Problem: among 9 crystals that contain fluorine, find one with a volume per atom within 0.5 Å³ of 24.3 Å³. Method: PBE, in VASP, calculating one candidate after another.

The table below lists the candidates with their mean atomic mass, which is already known.

```
candidate    structure  mean atomic mass (u)
CuF           P6_3/mmc                    41
Tm3BF               P1                   107
Si3F            P4/mmm                    26
MgF3             P-6m2                    20
GdIrF           P4/nmm                   123
La2AlF           P-3m1                    81
AsF        zinc blende                    47
TiSeF2          P4/mmm                    41
ZrBF            P4/nmm                    40
```

Among crystals that contain fluorine, a higher mean atomic mass mostly goes with a larger volume per atom, according to earlier results. This helps us choose the next candidate.

Our first choice is TiSeF2, which gives 19.0 Å³. The result is below the target. The next candidate should have a higher mean atomic mass, so we take La2AlF (81 u) and obtain 24.3 Å³. That matches the target of 24.3 Å³, and the search is complete.